This search covers 10 crystals of space group R3m. The goal is a band gap of 4.9 eV, within 0.1 eV. Candidates are calculated one at a time with HSE06@PBE in GPAW 26.7.0. Structure relaxation was done separately, with PBEsol. For all candidates, the mean atomic mass is known in advance. It is listed below.

| candidate | mean atomic mass (u) |
|---|---|
| ZnPbSeS | 95.90 |
| KBrO3 | 33.40 |
| LiSbTeO | 68.07 |
| CaZnO2 | 34.36 |
| GeSn2N4 | 52.30 |
| ZnPbTe2 | 131.94 |
| Al2CS | 24.51 |
| ZnAl3GaCdO8 | 32.60 |
| LiNbO3 | 29.57 |
| Na2Li2SO | 17.99 |

Among crystals of space group R3m, a higher mean atomic mass mostly goes with a smaller band gap. This is known from earlier results. It guides the choice of candidates.

We begin with ZnPbTe2, which gives 0.7 eV. We are below the target. Next is KBrO3, with a lower mean atomic mass of 33.40 u. Its result is 4.9 eV. The value agrees with 4.9 eV within the tolerance. So this crystal is the one we wanted.